For 12 crystals that contain lithium, the mean nearest-neighbour distance is calculated successively with MACE-MPA-0 in MACE until one is found with a value of 2.932 Å, within 0.040 Å. The candidates and their known values of the mean atomic mass are presented in the following table.

| candidate | mean atomic mass (u) |
|---|---|
| CaLiN (Pnma) | 20.34 |
| LiInSi2O6 (Pmm2) | 27.39 |
| LiAg2 (cubic Laves) | 74.23 |
| Li2AuGe (F-43m) | 70.87 |
| LiRhO2 (R-3m) | 35.46 |
| Li4Mn4As3P (Amm2) | 41.94 |
| Li4HgRh2Pb (R3m) | 80.17 |
| CaLi2Si2O6 (R-3) | 18.74 |
| LiSn2BiO6 (R3) | 54.93 |
| LiGaO2 (P3m1) | 27.17 |
| Li2Ta3MnO8 (R3m) | 52.83 |
| CaLi4N2 (I4_1/amd) | 13.69 |

In crystals that contain lithium, a higher mean atomic mass has usually been associated with a larger mean nearest-neighbour distance. This observation, limited to crystals that contain lithium, guides the order in which candidates are examined.

1. For CaLi2Si2O6, the first candidate, the mean nearest-neighbour distance is found to be 1.727 Å.
2. The value lies below the target. The next candidate is therefore LiAg2, with a higher mean atomic mass of 74.23 u, and its calculation yields 2.942 Å.

The value lies within the tolerance of the target, and the crystal sought has been identified after two runs.